At what biaxial strain in the (001) plane does the mean nearest-neighbour distance of MgTi11Si8 (P4/m) reach 2.483 Å, to within 0.003 Å? We answer this with calculations using PET-MAD-S 1.6 in UPET. In this exercise the calculations can be carried out only at the settings -1.6, -0.8, 0, +0.8 and +1.6 %, so the answer must be chosen from among these values.

Our first run is made at +1.6 %, and it gives 2.526 Å.

At this stage the value is too high. It is known that stretching a crystal usually moves its atoms apart, and so the setting 0 % should bring the value closer to the target. The run gives 2.501 Å.

A straight line through the last two runs reaches the target at about −1.15 %. The nearest available setting is −0.8 %, and it gives 2.489 Å.

The last step went the right way but not far enough, so we continue further to −1.6 %. This gives 2.476 Å.

The target of 2.483 Å falls between the results for −1.6 % and −0.8 %, two neighbouring settings, and neither of these results lies within the tolerance. The nearer is −0.8 %, at 2.489 Å. If the result changed linearly between the two settings, the target would be reached at about −1.17 %.